Problem: determine the biaxial strain in the (001) plane that gives Cu4AgPt (Pm) a density of 11.64 g/cm³ ± 0.01 g/cm³. Method: EAM, as run in LAMMPS. For this question, the available settings are -0.5, 0, +0.5 and +1 % only.

We begin at 0 %, which yields 11.79 g/cm³. The current value is too high, and stretching a crystal usually lowers its density. Accordingly, +1 % is chosen next. It gives 11.64 g/cm³. The result lies within the tolerance of the target value, and the search stops after two runs.